**Tuning the shortest interatomic distance of GaSe (P6_3/mmc) by pressure**

To find the pressure that brings the shortest interatomic distance of GaSe (P6_3/mmc) to 2.283 Å (within 0.010 Å), a series of r2SCAN+rVV10 calculations was run in the unnamed code. Runs are available only at -1, 0, 0.9, 2.1, 4.5, 9, 15, 22.5 and 30 GPa.

Run 1 was made at 0 GPa and gave 2.431 Å. The value so far is too high. Since pressure usually brings the atoms closer together, the next run moves to 9 GPa, which gives 2.355 Å. On a linear estimate the target lies at about 17.53 GPa. Running at the nearest available setting, 15 GPa, yields 2.318 Å. A straight line through the last two runs reaches the target at about 20.68 GPa. The nearest available setting is 22.5 GPa, which gives 2.279 Å. The result meets the target (2.283 Å) within tolerance. Search complete.